## Finding the thickness of a film with (11-20) faces that gives RuMo (WC type) the wanted surface energy

Using PET-MAD-S 1.6 in UPET, we look for the thickness of a film with (11-20) faces at which RuMo (WC type) reaches a surface energy of 2.837 J/m², allowing 0.006 J/m² either way. Only a fixed set of settings is available for runs, namely 5.5, 6.9, 8.3 and 9.7 Å.

We start at 6.9 Å and get 2.896 J/m².

That is too high, and from one run we cannot tell which way to go, so the second run is at 8.3 Å. It gives 2.840 J/m².

The target of 2.837 J/m² is met within the tolerance, and the search ends here.